### Finding the pressure at which WMoSeS3 (P3m1) reaches a set lattice parameter a

Question: which pressure gives WMoSeS3 (P3m1) a lattice parameter a of 3.1785 Å, within 0.0010 Å? It is answered by runs with rev-vdW-DF2 in CP2K 2026.2. Runs can be done only at 0, 1, 2 and 3 GPa.

A first calculation at 1 GPa yields 3.1958 Å.
So far the result is too high, and pressure usually shortens the lattice parameters. This points to 3 GPa as the next setting. It gives 3.1791 Å.
That result is close enough to the target of 3.1785 Å, and the search stops after two runs.